## Finding the pressure at which Co3RuSi8 (C2/m) reaches a target lattice parameter b

The task is to find the pressure at which Co3RuSi8 (C2/m) has a lattice parameter b of 3.754 Å, to within 0.002 Å. Calculations with MACE-MPA-0, performed in MACE 0.3.16, provide the answer. Runs are available at 0, 1.5, 3, 4.5 and 6 GPa and at no other settings.

We begin at 0 GPa and obtain 3.787 Å. The value obtained so far is too high. Since pressure usually shortens the lattice parameters, the next run uses 3 GPa, which gives 3.765 Å.

From the last two runs, a linear estimate gives about 4.5 GPa. The next run is made at 4.5 GPa, the setting closest to it, with the result 3.753 Å. This result lies within the tolerance of the target, and the search ends here.